Our task is to locate the share of Zn replaced by Mg that brings the band gap of ZnO (zinc blende) to 1.4 eV, within 0.1 eV, by means of PBE calculations in FLEUR. It should be mentioned that the crystal structures had been relaxed with PBEsol before these values were calculated. Only the settings 0, 25, 50, 75 and 100 % may be used for runs. Intermediate values are not accessible.

The calculation at 0 %, our starting point, gives 0.7 eV. The first run was placed at one end of the range of settings, and its result came out too low. Only settings on one side are left to try, so the search moves to 25 %, which gives 1.4 eV. The result is within the tolerance, so the target of 1.4 eV is met and no further runs are needed.